Aim: find which of 8 crystals that contain nitrogen has a density of 9.909 g/cm³, within 0.200 g/cm³. The density is calculated with PET-MAD-S 1.6 in UPET, one candidate at a time.

For every candidate, the mean atomic mass is known in advance. It is listed below.

```
candidate   structure  mean atomic mass (u)
AlBPN            P3m1                  20.7
Ga3As2N        Cmc2_1                  62.2
Hf3NbN4          C2/c                  85.6
Hf3Nb5C5N3       Amm2                  68.9
Zr2NbN3         P-3m1                  52.9
Zr8CN7           C2/m                  52.5
Al3InN4            Cm                  31.5
ZrHfTiN3         I4mm                  59.9
```

Earlier data on crystals that contain nitrogen: mean atomic mass and density mostly rise together. So a higher mean atomic mass points to a higher density. This guides the selection.

The search starts with Al3InN4. Result: 4.496 g/cm³.

This is too low. The next choice is Hf3Nb5C5N3, whose mean atomic mass is higher, at 68.9 u. It gives 9.946 g/cm³.

It meets the target of 9.909 g/cm³ within the tolerance. The search stops after two runs.